Let us find, among 11 crystals of space group P-42m, one whose maximum zone-centre phonon frequency without LO shift is 1005.8 cm⁻¹ within 20.0 cm⁻¹. We calculate the candidates one by one with r2SCAN in the unnamed code. The table below gives the mean atomic mass of each candidate, which is known beforehand.

| candidate | mean atomic mass (u) |
|---|---|
| InAuO | 109.3 |
| HfGe3O8 | 43.7 |
| TaCuAg2Te4 | 121.3 |
| GeSnC6 | 32.9 |
| Zr3HfO8 | 48.3 |
| LiTaCu2Te4 | 103.2 |
| HfTi3O8 | 37.5 |
| LiTaCu2Se4 | 78.9 |
| LiTaCu2S4 | 55.4 |
| Si6GeSn | 45.0 |
| ScAlIn2N4 | 44.7 |

To choose the next candidate, we use a trend from earlier results for crystals of space group P-42m: where the mean atomic mass is higher, the maximum zone-centre phonon frequency without LO shift is mostly lower.

1. Our first calculation is for InAuO, and it gives a maximum zone-centre phonon frequency without LO shift of 558.9 cm⁻¹.
2. Being below the target, the result points to a lower mean atomic mass. For Zr3HfO8 (mean atomic mass 48.3 u), the calculation gave 719.9 cm⁻¹.
3. Since the result is too low, GeSnC6 comes next. Its mean atomic mass of 32.9 u is lower. The calculation gives 997.4 cm⁻¹.

This crystal fits the target, and the search is done.